Task: find the pressure at which Cu2Ag3AuSn2 (Amm2) has a lattice parameter b of 5.6320 Å ± 0.0100 Å, using PBEsol in VASP. You can run the calculation at 0, 5, 10, 15 and 20 GPa, but at no other setting.

The first run, at 10 GPa, gives 5.7427 Å. The value so far is too high. Since pressure usually shortens the lattice parameters, the next setting is 20 GPa, which gives 5.6326 Å. That meets the target 5.6320 Å within the tolerance. Search complete after two runs.